The question addressed is at which strain along [010] under uniaxial stress the mean nearest-neighbour distance of Al6GaInN8 (Pm) comes to 1.9092 Å, within 0.0006 Å. It is answered with PET-MAD-S 1.6 calculations in UPET. The available settings are limited to -2.4, -1.2, 0, +1.2 and +2.4 %.

A first run is made at 0 % and gives 1.9045 Å. The value obtained so far is too low. Since stretching a crystal usually moves its atoms apart, +2.4 % was run next, and 1.9090 Å was obtained. The target of 1.9092 Å is thereby met within the tolerance. No further runs are needed.